Using VASP 6.6.1 with PBEsol, we search for the pressure at which the Poisson's ratio of PbF2 (fluorite) equals 0.3907, allowing 0.0030. Runs can be performed at 5, 10, 15 and 20 GPa, but not at any intermediate setting.

At 15 GPa, the first result is 0.4348.

The value is above the target. A second run at 20 GPa is needed to find the direction, and gives 0.4511.

Fitting a straight line to the last two runs gives about 1.5 GPa. Running at 5 GPa, the nearest setting, yields 0.3912.

The result falls within the tolerance, and no further runs are needed.